At which pressure does the lattice parameter c of YScO3 (P6_3/mmc) reach 12.272 Å, within 0.020 Å? Calculations with PET-OMat-S+D3(BJ) in UPET answer this. Runs can only be done at 0, 3, 6 and 9 GPa. Nothing in between is available.

The search begins at 0 GPa, with a result of 12.655 Å. So far the result is too high. It is known that pressure usually shortens the lattice parameters. This points to 3 GPa as the next setting, and it gives 12.519 Å.

From a linear estimate through the last two points, the target lies near 8.4 GPa. The closest available setting, 9 GPa, yields 12.277 Å. This meets the tolerance, which ends the search after three runs.